The question: which of 15 crystals that contain silicon has a minimum direct gap of 5.7 eV, within 0.1 eV? The minimum direct gap is calculated with r2SCAN+D3(BJ)-ATM in the unnamed code, one candidate at a time. Previous calculations already give one property for each candidate. That property is the formation energy. The table shows it.

```
candidate,formation energy (eV/atom)
Zn2SiSnO6 (R3),-2.0278
Zn3CdSiSnO8 (R3m),-1.8162
ZrSi2GeO8 (Pm),-2.7128
LaTaSi2O8 (I-4m2),-3.1080
HfZn2SiO6 (R3),-2.6000
SnSiO4 (F-43m),-2.1388
SnSiO4 (P-42_1m),-2.3047
Si2GeSnO8 (Pm),-2.3005
TiSiO4 (I-4m2),-3.0482
Ti2SiGeO8 (I-4m2),-2.7559
Mg3CdSiSnO8 (R3m),-2.4570
SiGeO4 (Cmmm),-2.3704
TiSiO4 (F-43m),-3.0757
LuTaSi2O8 (I-4m2),-3.2572
Cs2SiF6 (Fm-3m),-3.4528
```

Earlier results for crystals that contain silicon show a trend. Those with a higher formation energy mostly have a smaller minimum direct gap. We use this to guide the choice.

The first candidate is Cs2SiF6. Its minimum direct gap comes out as 8.2 eV.

The result is too high. ZrSi2GeO8 has a higher formation energy, namely -2.7128 eV/atom. It comes out at 2.1 eV.

Drawing a straight line through the last two results gives about -3.1495 eV/atom for the formation energy. Of those left, LaTaSi2O8 (-3.1080 eV/atom) is nearest: 3.6 eV.

We are below the target. We pick a crystal with a lower formation energy. That is LuTaSi2O8, with -3.2572 eV/atom, and it gives 4.1 eV.

The search ends here without a match. From the results so far and the rule that guided the search, the wanted crystal should have a formation energy between -3.4528 eV/atom and -3.2572 eV/atom. None of the untried candidates has a formation energy in that range. The closest result was that of LuTaSi2O8, at 4.1 eV.